Share of Se replaced by S as a control on the band gap of GeSe (single layer)

At which share of Se replaced by S does the band gap of GeSe (single layer) come to 1.44 eV, within 0.03 eV? Calculations with PBE in GPAW are used to answer this. Only the settings 0, 25, 50, 75 and 100 % were available for the runs.

With the setting at 25 %, the first result is 1.20 eV. Since the value is below the target and a single run gives no direction, a second run follows at 50 %, giving 1.31 eV.

Linear estimation from the last two runs gives about 80 %. At 75 %, the closest setting available, the result is 1.46 eV. With this value inside the tolerance, the search stops after three runs.